# Which share of Sc replaced by Al brings Sc3InO6 (Cm) to the wanted effective electron mass?

We calculate the effective electron mass of Sc3InO6 (Cm) with LDA in SIESTA at several values of the share of Sc replaced by Al, and stop when it reaches 0.629 mₑ within 0.020 mₑ. A relaxation with r2SCAN provides the crystal structures for these calculations. At present the workflow accepts just the settings 0, 33.3, 66.7 and 100 %.

We start at 66.7 % and get 0.427 mₑ. Since the value is too low and one point gives no direction, we make a second run at 0 %. It yields 0.637 mₑ. This is within the tolerance, so the search ends.